The question here concerns NbReTe2S2 (Pmn2_1): for what biaxial strain in the (001) plane is its density of states near the Fermi level equal to 0.322 states/eV per atom, within 0.005 states/eV per atom? I address it with r2SCAN+rVV10, as implemented in VASP 6.6.1. The geometries come from an earlier relaxation with r2SCAN+D3(BJ). Calculations are available only at the following settings: -1.2, 0, +1.2 and +2.4 %.

The run at +2.4 %, with which I began, gives 0.391 states/eV per atom.

I began at one end of the range of settings, and the result there was too high. All remaining candidates lie on the opposite side, so the second run uses 0 %. It gives 0.319 states/eV per atom. At 0 % the result, 0.319 states/eV per atom, meets the target. The search is therefore complete after two runs.